# Adjustment of biaxial strain in the (001) plane to meet a minimum direct gap specification for Ba2HfTiO6 (Pmm2)

The task is to locate the biaxial strain in the (001) plane at which Ba2HfTiO6 (Pmm2) reaches a minimum direct gap of 2.674 eV, with a tolerance of 0.009 eV. Calculations were done with PBEsol in VASP. Runs are available only at 0, +0.8, +1.6 and +2.4 %.

The first run, at +0.8 %, gives 2.615 eV. A second point is needed to find the direction, as the value is too low. At 0 % it is 2.671 eV. This lies within tolerance of the target of 2.674 eV, and the search ends after two runs.